At which share of Sn replaced by Si does the lattice parameter a of GeSn (zinc blende) reach 5.8308 Å, within 0.0300 Å? PET-MAD-S 1.6 calculations in UPET 0.3.1 answer this. You can run the calculation at 0, 25, 50, 75 and 100 %, but at no other setting.

At 0 %, the first result is 6.1506 Å. The first run used an end setting of the range and its result was too high, so only settings on one side remain. The next is 50 %, which gives 5.8375 Å. That meets the target 5.8308 Å within the tolerance. Search complete after two runs.